You wanted to know which of the 11 films with (001) faces has a surface energy of 0.67 J/m², within 0.08 J/m². Since the surface energy has to be calculated for one candidate at a time, I ran them one after another with PET-OMat-S in UPET.

From earlier calculations, the mean nearest-neighbour distance of each candidate is already known, as the table below shows.

```json
[
  {"candidate": "OsSe2(001)", "crystal structure": "Pa-3", "film": "5.9 Å", "mean nearest-neighbour distance (Å)": 2.420},
  {"candidate": "Cu2Sb(001)", "crystal structure": "P4/nmm", "film": "18.4 Å", "mean nearest-neighbour distance (Å)": 2.609},
  {"candidate": "YPt(001)", "crystal structure": "Pnma", "film": "11.0 Å", "mean nearest-neighbour distance (Å)": 2.833},
  {"candidate": "Cr2WSi6(001)", "crystal structure": "C222", "film": "12.8 Å", "mean nearest-neighbour distance (Å)": 2.452},
  {"candidate": "HfC(001)", "crystal structure": "rock salt", "film": "11.6 Å", "mean nearest-neighbour distance (Å)": 2.280},
  {"candidate": "BaNi2As2(001)", "crystal structure": "C2/m", "film": "3.9 Å", "mean nearest-neighbour distance (Å)": 2.480},
  {"candidate": "La(001)", "crystal structure": "fcc", "film": "10.3 Å", "mean nearest-neighbour distance (Å)": 3.666},
  {"candidate": "FeCo4(001)", "crystal structure": "Immm", "film": "12.6 Å", "mean nearest-neighbour distance (Å)": 2.422},
  {"candidate": "FeB(001)", "crystal structure": "Pnma", "film": "8.0 Å", "mean nearest-neighbour distance (Å)": 1.921},
  {"candidate": "Co3Se4(001)", "crystal structure": "C2/m", "film": "5.3 Å", "mean nearest-neighbour distance (Å)": 2.232},
  {"candidate": "Co3Ni2(001)", "crystal structure": "C2/m", "film": "11.6 Å", "mean nearest-neighbour distance (Å)": 2.426}
]
```

Among films with (001) faces, a larger mean nearest-neighbour distance has mostly gone with a lower surface energy in earlier results, which helped decide which candidate to try. I started with Co3Ni2(001), whose surface energy came out at 2.63 J/m². This was too high, which called for a larger mean nearest-neighbour distance. I chose La(001) at 3.666 Å, and the result was 0.60 J/m². That makes this crystal the one being looked for, and the search stops here.